Finding a crystal with a specified minimum direct gap among crystals that contain magnesium

The question is which of 9 crystals that contain magnesium has a minimum direct gap of 3.30 eV, within 0.20 eV. The minimum direct gap is calculated for one candidate at a time with LDA in VASP. From earlier calculations, volume per atom is available for every candidate and is given in the table below.

```
candidate    structure  volume per atom (Å³)
MgCdPI            P3m1                29.313
MgGeAs2          I-42d                24.064
MgO2              Pa-3                 9.083
Mg6TeSe5            R3                26.472
MgZnCd2O4         Amm2                13.430
CaMg3O8            R-3                 9.806
Mg2SiGeO6           R3                 9.051
MgHgSe2            R3m                26.750
MgZn3Be2Se6       P31m                20.387
```

Previous results on crystals that contain magnesium were used as a guide. For these, a larger volume per atom has mostly been accompanied by a smaller minimum direct gap.

For MgO2, taken as the first candidate, 4.12 eV is obtained. Too high a value is obtained, so the search moves to a larger volume per atom. MgZnCd2O4, at 13.430 Å³, gives 0.39 eV. From a straight line through the two most recent results, a volume per atom of about 10.039 Å³ is expected to meet the target. CaMg3O8, with 9.806 Å³, is nearest among those left and yields 3.35 eV. With the target of 3.30 eV matched within tolerance, the search ends at this crystal after three runs.